# Tuning the change in volume per atom of Ti2SiPbO8 (P3m1) by pressure

This search looks for the pressure at which the change in volume per atom of Ti2SiPbO8 (P3m1) hits -3.20 % to within 0.20 %, using LDA as implemented in CP2K. Only 1, 2, 3 and 4 GPa are available as settings for a run.

Starting point: 3 GPa, which gives -2.82 %.

Above target. To learn which way the value moves, we run at 4 GPa as well and obtain -3.68 %. The search ends without a match. The target of -3.20 % lies between the results for 3 GPa and 4 GPa, which are neighbouring settings, but neither result is within the tolerance. The closer one is 3 GPa, with -2.82 %. A straight line between the two results reaches the target at about 3.4 GPa.